Which of 13 crystals that contain copper has a Sommerfeld coefficient of 15.7 mJ/(K²·mol of atoms), to within 0.8 mJ/(K²·mol of atoms)? To answer this, candidates are calculated one after another with PBEsol+DMFT in w2dynamics 1.1.5 on the bands of Quantum ESPRESSO 7.5. The calculations were performed on structures that had been relaxed with PBEsol beforehand. The DMFT results are for the paramagnetic state at 600 K. The table below lists the maximum instantaneous d-shell moment of the candidates, taken from earlier calculations.

| candidate | structure | max. instantaneous moment of a d shell (μB) |
|---|---|---|
| Co3NiCu4 | Pm | 1.7 |
| HfTiCu3 | P4mm | 1.7 |
| CuS | zinc blende | 0.6 |
| La2CuO4 | I4/mmm | 0.7 |
| Co5Cu3 | R-3m | 1.7 |
| ZnCuS2 | P-4m2 | 0.5 |
| YCuO3 | cubic perovskite | 1.0 |
| CoCu3Pt4O8 | R-3m | 1.2 |
| AlNiCuIr | Pmmm | 1.0 |
| Gd2CuO4 | I4/mmm | 0.8 |
| CoCu | Amm2 | 1.7 |
| GaCoCuRu | P4mm | 1.5 |
| Y2CuO4 | I4/mmm | 0.8 |

In earlier results for crystals that contain copper, the crystals with a larger maximum instantaneous d-shell moment mostly also have a larger Sommerfeld coefficient. The search makes use of this. For ZnCuS2, the first candidate, the Sommerfeld coefficient comes out as 1.6 mJ/(K²·mol of atoms). As the result falls short of the target, the next candidate should have a larger maximum instantaneous d-shell moment. GaCoCuRu, at 1.5 μB, is chosen and yields 5.7 mJ/(K²·mol of atoms). This is too low, so a crystal with a larger maximum instantaneous d-shell moment is taken next. The choice is Co3NiCu4, with a maximum instantaneous d-shell moment of 1.7 μB, and it gives 16.1 mJ/(K²·mol of atoms). The search among the crystals is therefore complete, with this crystal meeting the target of 15.7 mJ/(K²·mol of atoms).